A crystal with a shear modulus of 47.12 GPa within 1.00 GPa is sought among 14 crystals of space group Cmmm that contain sulfur. The calculations, performed one candidate at a time, employ MACE-MPA-0 in MACE.

The formation energy of each candidate, known from earlier calculations, is listed below.

| candidate | formation energy (eV/atom) |
|---|---|
| Pb6Te4SeS | -0.442 |
| Ca8Bi4SO | -1.373 |
| Mg5ZnS6 | -1.274 |
| SnPb5Se2S4 | -0.528 |
| ZrTiSe2S2 | -1.164 |
| Mg6ZnCdS8 | -1.191 |
| TiNbS4 | -1.029 |
| AlWS4 | -0.555 |
| HfTiS4 | -1.299 |
| HfTiS2O2 | -2.177 |
| SiGeS2O2 | -0.981 |
| TiSnS2O2 | -1.385 |
| Sn8Pb2Te8SeS | -0.346 |
| BiSbS2O2 | -0.592 |

Within crystals of space group Cmmm that contain sulfur, a higher formation energy has mostly been found together with a lower shear modulus in previous results, and this observation informs which candidate is examined next.

The first candidate is BiSbS2O2, with a calculated shear modulus of 30.26 GPa. The result being too low, the search proceeds to Mg5ZnS6, whose formation energy of -1.274 eV/atom is lower. It returns 46.75 GPa. Its result meets the target of 47.12 GPa, so this is the crystal that was looked for.